Aim of this series: pick out, from 14 crystals that contain barium, a crystal with a formation energy of -2.23 eV/atom within 0.10 eV/atom, calculating one candidate at a time with PBE in GPAW. Values of volume per atom from earlier calculations, one per candidate:

| candidate | volume per atom (Å³) |
|---|---|
| BaPtF6 (R-3) | 18.3 |
| BaMgCdTeO6 (F-43m) | 13.0 |
| BaCaZn2Ge2 (P-6m2) | 25.2 |
| BaSrTi2O6 (P4/mmm) | 12.7 |
| BaHfO2 (R3m) | 20.6 |
| Ba2RuSnO6 (P4/mmm) | 14.0 |
| Ba3Mg2ZnB3O9F3 (R3) | 14.0 |
| BaSnS3 (P6_3/mmc) | 26.6 |
| BaPtSi (P2_13) | 25.3 |
| BaSrAlGa7 (Cm) | 22.6 |
| Ba2SrHfTi2O9 (P3m1) | 13.5 |
| BaMg2Bi2 (P-3m1) | 34.9 |
| Ba3CaCl4F4 (I4mm) | 23.0 |
| BaCaHf2O6 (Pmm2) | 14.6 |

The next candidate was chosen using earlier results for crystals that contain barium, in which a larger volume per atom mostly came with a higher formation energy.

The first crystal calculated was BaSnS3, with a result of -1.04 eV/atom. To bring the value down toward the target, a smaller volume per atom was tried: BaPtF6, at 18.3 Å³, which gave -2.38 eV/atom. The last two results, joined by a straight line, placed the target near a volume per atom of 19.2 Å³. The nearest candidate left, BaHfO2 at 20.6 Å³, was run next and gave -2.23 eV/atom. Its result lay within the tolerance, so this was the crystal looked for. The search ended after three runs.